The question was which of 9 crystals of space group C2/m that contain ruthenium had a density of states near the Fermi level of 1.01 states/eV per atom, within 0.02 states/eV per atom. The density of states near the Fermi level was calculated for one candidate at a time with PBEsol in VASP.

The following table lists the mean nearest-neighbour distance of every candidate, as obtained in earlier calculations.

```
candidate    mean nearest-neighbour distance (Å)
CoRuBi2O6                                 1.9841
Sr2RuSnO6                                 2.0933
Ir6Ru                                     2.6861
Ta2Co3RhRu2                               2.6325
HfRuSn2O6                                 2.0795
Sr2NbRuO6                                 2.0993
FeNiRu2                                   2.5423
Ru3Mo5                                    2.5914
Al3Cu3Ru4                                 2.5050
```

For crystals of space group C2/m that contain ruthenium, earlier results indicated that the density of states near the Fermi level was mostly higher where the mean nearest-neighbour distance was larger. This rule guided the search.

First, Sr2RuSnO6 was taken, giving a density of states near the Fermi level of 0.49 states/eV per atom. To raise the value, Ru3Mo5 was calculated next, its mean nearest-neighbour distance being 2.5914 Å and thus larger. The result was 1.01 states/eV per atom. With this result the crystal sought was found, and no further candidates were calculated.